The task is to find a crystal among 11 crystals that contain gallium whose mean nearest-neighbour distance is 2.4311 Å. A deviation of 0.0100 Å is allowed. We calculate one candidate after another with r2SCAN+SOC in the unnamed plane-wave code. The mean atomic mass is already known for each candidate. The table lists it.

```json
[
  {"candidate": "AlGa3Bi3P", "structure": "Pmm2", "mean atomic mass (u)": 112},
  {"candidate": "Mg2GaAgTe4", "structure": "I-42m", "mean atomic mass (u)": 92},
  {"candidate": "GaAuS2", "structure": "I-42d", "mean atomic mass (u)": 83},
  {"candidate": "AlGaC", "structure": "half-Heusler", "mean atomic mass (u)": 36},
  {"candidate": "Al3GaP4", "structure": "P-43m", "mean atomic mass (u)": 34},
  {"candidate": "Ga7Sb3P4", "structure": "R3", "mean atomic mass (u)": 70},
  {"candidate": "Ga2CuIr", "structure": "P4/mmm", "mean atomic mass (u)": 99},
  {"candidate": "GaIr", "structure": "Pnma", "mean atomic mass (u)": 131},
  {"candidate": "GaMo3", "structure": "Pm-3n", "mean atomic mass (u)": 89},
  {"candidate": "GaAs", "structure": "zinc blende", "mean atomic mass (u)": 72},
  {"candidate": "GaRe3", "structure": "Pm-3n", "mean atomic mass (u)": 157}
]
```

Among crystals that contain gallium, a higher mean atomic mass mostly goes with a larger mean nearest-neighbour distance. This is known from earlier results. It guides the choice of candidates.

The first calculation is for AlGaC. It gives 2.3744 Å. Too low. We move to a higher mean atomic mass and choose Ga7Sb3P4 (70 u). The result is 2.4262 Å. This is the crystal we were looking for. The search stops here.